Among 12 single layers, which reaches an ionisation energy of 7.333 eV to within 0.050 eV? Quantum ESPRESSO calculations with PBE, one candidate at a time, will tell. Structures were relaxed beforehand with PBE+D3(BJ). The band gap of each candidate is known from earlier calculations:

| candidate | band gap (eV) |
|---|---|
| MoS2 | 1.785 |
| BiSbTe3 | 0.870 |
| Hf3Te2SeS3 | 0.157 |
| PtS2 | 1.811 |
| MnBi2Te2Se2 | 0.478 |
| CdI2 | 2.446 |
| Bi2Se3 | 0.952 |
| HfS2 | 1.276 |
| Bi2TeSe2 | 1.183 |
| WSe2 | 1.637 |
| MgBr2 | 4.855 |
| HfSeS | 0.782 |

In earlier results for single layers, band gaps and ionisation energies mostly rise together: a larger band gap, a higher ionisation energy. The selection follows this trend.

1. Starting with BiSbTe3, the ionisation energy comes out at 5.113 eV.
2. Below the target. Next is MgBr2, whose band gap is larger at 4.855 eV, with a result of 7.322 eV.

This crystal matches the target value 7.333 eV, so the search stops after two runs.